The search covers 11 crystals of four elements, with a maximum zone-centre phonon frequency without LO shift of 364 cm⁻¹, within 20 cm⁻¹, as the aim. One candidate at a time is calculated with PET-OMAD-S in UPET 0.3.1. Earlier calculations give the bulk modulus of each candidate, as listed in the table below.

\begin{tabular}{lrr}
\hline
candidate & structure & bulk modulus (GPa) \\
\hline
AlGaSbP & Pmm2 & 63.2 \\
SrAgTeF & P4/nmm & 51.4 \\
HfTiSiGe & Pmm2 & 123.0 \\
ZrHf2TaN4 & R-3m & 257.6 \\
TaVWC2 & R3m & 270.6 \\
ScGaInN3 & P3m1 & 194.0 \\
AlIn3Sb2N2 & Pmm2 & 64.7 \\
SrPb3Se2S2 & R-3m & 49.0 \\
GePbTeSe & R3m & 40.5 \\
ZrHf3Ta2N6 & C2 & 265.1 \\
TaNb3Si2C6 & P3m1 & 201.9 \\
\hline
\end{tabular}

The choice is guided by earlier results for crystals of four elements, in which the maximum zone-centre phonon frequency without LO shift is mostly higher where the bulk modulus is higher. The calculation for GePbTeSe, taken first, yields 153 cm⁻¹. Since the result is too low, ScGaInN3 is taken next, with its higher bulk modulus of 194.0 GPa. It gives 619 cm⁻¹. The last two results, joined by a straight line, point to a bulk modulus of about 110.0 GPa. Of the remaining crystals, HfTiSiGe, with 123.0 GPa, is closest and gives 355 cm⁻¹. The result meets the target of 364 cm⁻¹ within the tolerance, so this is the crystal sought.